Which of the crystals that contain potassium had the wanted band gap

To find which of 16 crystals that contain potassium reached a band gap of 4.65 eV, within 0.20 eV, candidates were calculated singly with SCAN in GPAW. The atomic positions and cells came from an earlier relaxation with PBEsol.

The known mean atomic mass of the candidates is shown in the following table.

| candidate | structure | mean atomic mass (u) |
|---|---|---|
| K2TaNbO6 | Fm-3m | 45 |
| KBaZrNbO6 | F-43m | 46 |
| K2SeBr6 | Fm-3m | 71 |
| Rb4KNaAu2O2 | P4/mmm | 83 |
| KLaSi4 | Pmmm | 48 |
| RbKSn2O3 | R-3m | 59 |
| K2InAgF6 | Fm-3m | 41 |
| K2PdC2 | P-3m1 | 42 |
| RbKPtCl6 | F-43m | 59 |
| K3Ag | Cu3Au type | 56 |
| KSrCO3F | P-6m2 | 29 |
| KI | rock salt | 83 |
| KSrGeO3F | P-6m2 | 38 |
| K2GaAgF6 | Fm-3m | 37 |
| K2Sn2O3 | R-3m | 52 |
| KAg3 | Cu3Au type | 91 |

The choice of candidates drew on a pattern seen earlier in crystals that contain potassium: where the mean atomic mass was higher, the band gap was mostly smaller. The first candidate was RbKSn2O3, with a band gap of 1.23 eV. With the result too low, the next pick was KSrCO3F, whose mean atomic mass was lower at 29 u. It gave 4.68 eV. This was the crystal in question, since its value lay within the tolerance of the target.